The aim here is to find, among 12 crystals that contain arsenic, one with an effective hole mass of 0.159 mₑ to within 0.007 mₑ. Each candidate is calculated in turn using RPBE in GPAW 26.7.0.

From earlier calculations, we have the following values of band gap for the candidates.

| candidate | structure | band gap (eV) |
|---|---|---|
| Al2AsP | F-43m | 1.58 |
| Al5GaAs3P3 | Pmm2 | 1.40 |
| Al2InSbAs2 | I-4m2 | 0.52 |
| Li2Zn2AsP | P-4m2 | 0.90 |
| Al2AsP | Ima2 | 1.41 |
| Ga2AsP | R3m | 0.59 |
| Al3As2P | P3m1 | 1.54 |
| AlGa2As2P | Imm2 | 0.97 |
| Al2AsP | R3m | 1.53 |
| Li4Zn4As3P | P-43m | 0.69 |
| Li4Zn4AsP3 | P-43m | 1.12 |
| LiZnAs | half-Heusler | 0.48 |

Earlier results for crystals that contain arsenic show that those with a larger band gap mostly have a larger effective hole mass, which helps guide the choice here. The first candidate is Li4Zn4As3P, with an effective hole mass of 0.132 mₑ. That is too low, so we turn to a crystal with a larger band gap: Li2Zn2AsP, whose band gap is 0.90 eV. It gives 0.164 mₑ. So this crystal is the one sought, found in two runs.